## Looking among crystals of space group P31m that contain oxygen for a set formation energy

Which of 8 crystals of space group P31m that contain oxygen has a formation energy of -0.90 eV/atom, to within 0.09 eV/atom? The formation energy is calculated with PBE in GPAW, one candidate at a time. Earlier calculations give the mean nearest-neighbour distance of each candidate, as listed below.

```
candidate  mean nearest-neighbour distance (Å)
Na2SeO                                  2.1089
Na2TeO                                  2.1695
K6SO5                                   2.1754
MgZn5O6                                 1.9950
LuY3Al2O9                               2.0268
Mg5ZnO6                                 1.9914
Lu2Y3AlO9                               2.0724
Na2SO                                   2.0572
```

Earlier results for crystals of space group P31m that contain oxygen show that those with a larger mean nearest-neighbour distance mostly have a higher formation energy. This guides the choice here, though the rule is drawn from crystals of space group P31m that contain oxygen only. The search starts with LuY3Al2O9, whose formation energy comes out at -3.22 eV/atom. Below the target, so the search moves to a larger mean nearest-neighbour distance. Na2TeO, with 2.1695 Å, gives -0.92 eV/atom. This is the crystal that was looked for, so the search ends here.